### The Young's modulus of crystals that contain niobium and the search for a target value

Here, 13 crystals that contain niobium are candidates. One of them should have a Young's modulus of 361.47 GPa, within 10.00 GPa. The candidates are calculated one by one with PET-OMAD-S, using UPET. For each candidate, volume per atom has already been calculated. The results are given in the table.

```
candidate    structure  volume per atom (Å³)
TaNbC2          P4/nmm                10.986
Zr2Nb4C3          C2/m                14.697
ScTa2NbRe2          Cm                17.637
Ta2NbB6           R-3m                 9.056
TaNbAl6           Amm2                15.614
NbMo2CN2         P-6m2                10.223
ZrNbCN            P3m1                11.380
TaNb3BiAsP2         Pm                17.663
Hf5Nb               Cm                21.031
Nb2W3             Fmmm                16.383
Ti2NbCN2          Amm2                 9.933
Ta2Nb3P5          Amm2                15.500
Nb3AlPtMo3          R3                15.967
```

Earlier results for crystals that contain niobium show that those with a larger volume per atom mostly have a lower Young's modulus. This is used to guide the choice.

1. For Hf5Nb, taken first, a Young's modulus of 79.00 GPa is found.
2. The result is too low. A smaller volume per atom is therefore sought. ZrNbCN is chosen (11.380 Å³), and it gives 363.55 GPa.

This crystal meets the requirement. The search is finished after two runs.